Which of 13 films with (100) faces reaches an ionisation energy of 5.416 eV, within 0.100 eV, is settled by calculation. With PBE in CP2K 2026.2, the candidates are treated one at a time.

Previous calculations provide the band gap for all candidates. They are shown in the table that follows.

```
candidate         crystal structure                    film  band gap (eV)
Sc4InN5(100)                   I4/m                  14.4 Å           1.13
GeO2(100)                    rutile                  11.1 Å           1.56
ZrO2(100)                  P4_2/nmc                   7.2 Å           3.55
BaSn2PbO6(100)                I-42m                   5.8 Å           1.92
Si2Ge2PN3O2(100)                  –  10 Å, P at the surface           1.89
Sn4PbTe4Se(100)                I4mm                   9.0 Å           0.57
TiO2(100)                    rutile                   7.0 Å           2.01
Al2GaInN4(100)                  I-4                  11.5 Å           0.39
Cd3TeSeS(100)                  Imm2                   6.6 Å           1.25
LaTaSi2O8(100)                I-4m2                   6.9 Å           3.04
Mg2ZnO3(100)                   C2/m                  12.8 Å           2.35
Sr2TiSnO6(100)                 I4/m                   5.7 Å           2.91
LiP5(100)                    Pna2_1                  15.7 Å           0.73
```

For films with (100) faces, previous results indicate that the band gap and the ionisation energy tend to rise together, those with a larger band gap mostly having a higher ionisation energy. We use this to pick candidates.

1. We begin with GeO2(100) and obtain 8.219 eV.
2. The result lies above the target. We therefore turn to a crystal with a smaller band gap, namely Al2GaInN4(100) (0.39 eV), and obtain 4.761 eV.
3. By a linear estimate the target should lie at a band gap of about 0.61 eV. No remaining candidate is closer than Sn4PbTe4Se(100), at 0.57 eV, and its result is 4.545 eV.
4. With Sn4PbTe4Se(100) the value moved the wrong way. The band gap guides the search, but it does not decide everything, and we carry on. To bring the value up, we move to a larger band gap and take Cd3TeSeS(100), at 1.25 eV. The calculation gives 5.380 eV.

With this, the crystal that matches the target of 5.416 eV has been found.